Search among crystals that contain niobium for a chosen effective electron mass

Question: which of 12 crystals that contain niobium has an effective electron mass of 1.8 mₑ, within 0.1 mₑ? Method: PBE in VASP, one candidate per run.

The table lists the band gap of each candidate, taken from earlier calculations.

```json
[
  {"candidate": "Li2Nb2CdO7", "structure": "I4/mmm", "band gap (eV)": 1.696},
  {"candidate": "NbVO5", "structure": "P2/m", "band gap (eV)": 1.017},
  {"candidate": "TaNbH2O6", "structure": "R3", "band gap (eV)": 2.427},
  {"candidate": "LuNb2AlO8", "structure": "Cm", "band gap (eV)": 3.204},
  {"candidate": "YNbO4", "structure": "Pmc2_1", "band gap (eV)": 2.898},
  {"candidate": "NbAgWO6", "structure": "R3", "band gap (eV)": 1.921},
  {"candidate": "Ba2LaNbSe6", "structure": "C2/m", "band gap (eV)": 0.426},
  {"candidate": "NbCu3Se3S", "structure": "R3m", "band gap (eV)": 1.396},
  {"candidate": "NbBiO4", "structure": "Pmn2_1", "band gap (eV)": 3.298},
  {"candidate": "TaNbO5", "structure": "Cmcm", "band gap (eV)": 1.328},
  {"candidate": "Sc2TaNbO8", "structure": "Pmmm", "band gap (eV)": 2.181},
  {"candidate": "NbAsO5", "structure": "P4/nmm", "band gap (eV)": 3.176}
]
```

Earlier data on crystals that contain niobium link the band gap to the effective electron mass. A larger band gap there mostly means a larger effective electron mass. This directs the search. The first run is for TaNbO5. Its effective electron mass is 0.4 mₑ. The result is below the target. The next candidate should have a larger band gap. NbAsO5, at 3.176 eV, gives 0.5 mₑ. The value falls short. Moving to a larger band gap, the next candidate is NbBiO4 (3.298 eV). It gives 1.8 mₑ. The search ends with this crystal, after three runs. Its result is within the tolerance.